### Picking out one of the crystals of space group R32 by its band gap

Among 10 crystals of space group R32, we look for one with a band gap of 0.895 eV, within 0.200 eV. We calculate candidates one by one with PBE+D3(BJ) in GPAW. All structures here are relaxed beforehand with PBE. Our starting point is the mean atomic mass of each candidate, listed below.

```
candidate   mean atomic mass (u)
ZnSiO3                     28.29
Au5Sn                     183.93
Al3GaO6                    24.67
SnPbO3                     74.78
MgSiO3                     20.08
PbGeO3                     65.57
LaAl2BiO6                  49.78
Au5Sb                     184.44
K3ZnHg2Sb3                105.46
Au5Bi                     198.97
```

The choice follows a trend seen in earlier results for crystals of space group R32. Those with a higher mean atomic mass mostly have a smaller band gap.

For Au5Bi, our first candidate, the band gap is 0.000 eV. Too low. A lower mean atomic mass should help, so we try Au5Sn (183.93 u) and get 0.000 eV. Since the value lies below the target, we move to a lower mean atomic mass and take K3ZnHg2Sb3, at 105.46 u. It yields 0.000 eV. The result falls short, so we pick PbGeO3, whose mean atomic mass is lower at 65.57 u. We obtain 0.966 eV. The result lies within the tolerance of the target, which makes this the crystal we seek.